The target is a mean nearest-neighbour distance of 2.397 Å, within 0.040 Å, among 13 crystals that contain silicon. The mean nearest-neighbour distance is obtained for one candidate at a time from r2SCAN+D4 calculations in VASP 6.6.1. The mean atomic mass of each candidate is already known and is listed below.

```
candidate     structure  mean atomic mass (u)
SiO2             P3_121                    20
MgSiP2           Pna2_1                    29
SiC            wurtzite                    20
BaZnSi         P6_3/mmc                    77
ZnSiN2              R3m                    30
SiO2             P6_222                    20
Si3N4            P6_3/m                    20
Si4Se7S            P3m1                    58
MgSiAs2          Pna2_1                    51
Zn2Si      antifluorite                    53
LaZnSi         P6_3/mmc                    77
SiC                Pmma                    20
Si2Te3S              Cm                    79
```

Within crystals that contain silicon, earlier results show a larger mean nearest-neighbour distance mostly accompanying a higher mean atomic mass, which guides the selection.

The search begins with SiC (Pmma), which gives 1.757 Å. As the value falls short of the target, the next candidate is chosen with a higher mean atomic mass. This is Si4Se7S (58 u), which yields 2.414 Å. This crystal is therefore the one sought, and the search ends.